The aim was to find the strain along [001] under uniaxial stress that brings the mean nearest-neighbour distance of La4LuSc3O12 (P-1) to 2.1651 Å, within a tolerance of 0.0004 Å, on the basis of PET-MAD-S 1.6 calculations carried out in UPET 0.3.1. Runs can be carried out only at -1, 0, +1 and +2 %, with no intermediate settings.

We began at 0 %, which yields 2.1609 Å. With the current value too low, the choice of the next setting follows from the fact that stretching a crystal usually moves its atoms apart. Accordingly, +2 % is calculated next and yields 2.1660 Å. Since the target falls between the values at 0 % and +2 %, we chose +1 %, which lies in between, and obtained 2.1638 Å. Between the neighbouring settings +1 % and +2 %, the result passes through the target of 2.1651 Å, yet neither of them lies within the tolerance. The setting +2 % comes closest, giving 2.1660 Å, and a straight line between the two results reaches the target at about +1.6 %.